Using the unnamed code with HSE06, we change the shear strain between [001] and [010] for GeO2 (Pbcn) until its mean nearest-neighbour distance lies within 0.001 Å of 1.857 Å. Runs can be done only at 0, +1.8, +3.6 and +5.4 %.

The run at 0 % comes first and returns 1.864 Å.

Since the first run, at an extreme setting, came out too high, the search can only move in one direction. +3.6 % is next and yields 1.857 Å. The result is close enough to 1.857 Å, and the search ends here.